The question was which of 14 crystals of three elements reaches an effective electron mass of 0.64 mₑ within 0.02 mₑ, and we answered it by calculating one candidate at a time with PBEsol in Quantum ESPRESSO 7.5. Earlier calculations provide the minimum direct gap for the candidates, as summarised in the table.

| candidate | structure | minimum direct gap (eV) |
|---|---|---|
| BaSrO4 | I422 | 2.5 |
| ZrAlAu | half-Heusler | 0.5 |
| AgAuS | Cmcm | 0.3 |
| CsLi2Cl3 | Cmcm | 5.5 |
| Be4CdS5 | I-4m2 | 2.6 |
| Mg3ZnO4 | Cm | 2.4 |
| Sc2GaN3 | Immm | 1.7 |
| Ga3InP4 | P3m1 | 0.8 |
| SiCO4 | F-43m | 5.9 |
| Al2Se2S | Cm | 1.2 |
| GaC2N | P222_1 | 0.6 |
| NaGaH4 | P4_2/nmc | 4.0 |
| Zn4Te3Se | P-4m2 | 1.1 |
| SrCu2O2 | I4_1/amd | 1.7 |

In earlier results for crystals of three elements, the effective electron mass was mostly larger where the minimum direct gap was larger. The search uses this as a guide. A first calculation for Zn4Te3Se yields an effective electron mass of 0.09 mₑ. Since the result is too low, we chose SiCO4, whose minimum direct gap is larger at 5.9 eV, and obtained 0.64 mₑ. This lies within the tolerance around the target of 0.64 mₑ, so this crystal is the one sought, found after two runs.